## Searching crystals of three elements for a target volume per atom

Target: a volume per atom of 11.004 Å³ ± 0.300 Å³, among 11 crystals of three elements. Each volume per atom is calculated individually with PW91 in SIESTA.

For all candidates, the mean atomic mass is known in advance:

| candidate | structure | mean atomic mass (u) |
|---|---|---|
| HfTi3O8 | Cm | 37.5 |
| CaCO3 | R-3c | 20.0 |
| CrAuS2 | R3m | 78.3 |
| WMoO5 | I4mm | 51.4 |
| Sc3AlO6 | R3 | 25.8 |
| Cu2AgSn | P3m1 | 88.4 |
| CoAg2Sn | Pmm2 | 98.3 |
| V2SiGe | Pmmm | 50.6 |
| Zn6Se5S | C2/m | 68.3 |
| BaZn2P2 | I4/mmm | 66.0 |
| Sc3SnB | Pm-3m | 52.9 |

Among crystals of three elements, a higher mean atomic mass has mostly gone with a larger volume per atom in earlier results. The search uses this to pick candidates.

First, V2SiGe is calculated, giving a volume per atom of 13.911 Å³. That is too high, so a crystal with a lower mean atomic mass comes next: Sc3AlO6, with a mean atomic mass of 25.8 u. It gives 11.011 Å³. It is the crystal that was looked for, found after two runs.